I look among 14 crystals of space group Cm that contain phosphorus for one with a density of 5.138 g/cm³ within 0.090 g/cm³, calculating each candidate in turn with SevenNet-0 in SevenNet.

For all candidates, the mean atomic mass is known in advance:

\begin{tabular}{lr}
\hline
candidate & mean atomic mass (u) \\
\hline
Al2In3AsP4 & 59.72 \\
Ga4Sb2AsP & 78.54 \\
Ba3SrMg2P3Cl3 & 62.29 \\
AlIn4SbP4 & 73.19 \\
Ga6As5P & 68.66 \\
Ga3SbAsP & 72.80 \\
AlGa3As2P2 & 55.99 \\
Al6PN5 & 21.91 \\
AlGaIn2P4 & 56.28 \\
Nb2AsP & 72.93 \\
Be4SiGe3As4P4 & 44.10 \\
In3SbAsP & 95.35 \\
Al12Sb2AsP9 & 38.37 \\
Al3SbAsP & 51.43 \\
\hline
\end{tabular}

Among crystals of space group Cm that contain phosphorus, those with a higher mean atomic mass have mostly shown a higher density in earlier results. I relied on this when selecting candidates.

I start with Ga6As5P, whose density comes out at 4.910 g/cm³. The result is too low. I move to a higher mean atomic mass and try Ga3SbAsP (72.80 u), which gives 4.969 g/cm³. To bring the value up, I pick AlIn4SbP4, with a higher mean atomic mass (73.19 u), and get 4.510 g/cm³. The result for AlIn4SbP4 moved away from the target, against the rule of thumb, so the mean atomic mass is not all that counts. I continue the search. Since the value is below the target, I choose Ga4Sb2AsP, whose mean atomic mass is higher at 78.54 u. Its result is 5.076 g/cm³. It matches the target of 5.138 g/cm³, so the search ends with this crystal.